At which pressure does the minimum direct gap of AgCNO (P2_1/m) reach 3.147 eV, within 0.004 eV? rev-vdW-DF2 calculations in VASP answer this. The entries for this crystal cover 0, 1.5, 3 and 4.5 GPa and no other settings.

The first run, at 0 GPa, gives 3.231 eV.

A value above the target at the end of the range leaves only one direction open. The run with 3 GPa comes next and gives 3.164 eV.

Right direction, not far enough: the next run is at 4.5 GPa, giving 3.150 eV.

This value is close enough to 3.147 eV, so no further runs are needed. Total: three runs.